We search 10 crystals that contain lanthanum for a crystal with a maximum zone-centre phonon frequency without LO shift of 249 cm⁻¹, accepting deviations up to 10 cm⁻¹. Each candidate is calculated separately with LDA in CP2K. For each candidate, the volume per atom is already known from previous calculations, as the table shows.

```
candidate,structure,volume per atom (Å³)
LaHg,CsCl type,27.74
LaYS3,P3m1,23.52
LaYO3,P3m1,14.35
LaSb2As3,P-6m2,25.30
LaSe,rock salt,26.92
La2GeBr2,R-3m,31.56
LaGa6,Pm-3m,27.37
La2I3Br3,Amm2,32.78
LaAlO3,cubic perovskite,10.50
La2I3F3,Amm2,27.75
```

The choice of candidate follows a trend seen in earlier results for crystals that contain lanthanum: where the volume per atom is larger, the maximum zone-centre phonon frequency without LO shift is mostly lower.

As the first candidate we take La2I3Br3. Its maximum zone-centre phonon frequency without LO shift comes out at 165 cm⁻¹. Since the result lies below the target, we turn to a crystal with a smaller volume per atom, namely La2I3F3 at 27.75 Å³. It gives 334 cm⁻¹. By a straight line through the last two results, the target lies near a volume per atom of 30.28 Å³. La2GeBr2 comes closest among the rest (31.56 Å³) and gives 186 cm⁻¹. With the target set at 249 cm⁻¹, the computed values and the rule behind the search indicate that the crystal sought should have a volume per atom somewhere between 27.75 Å³ and 31.56 Å³. None of the untried candidates lies in that range, so the search ends after three runs. The result that came nearest was 186 cm⁻¹, obtained for La2GeBr2.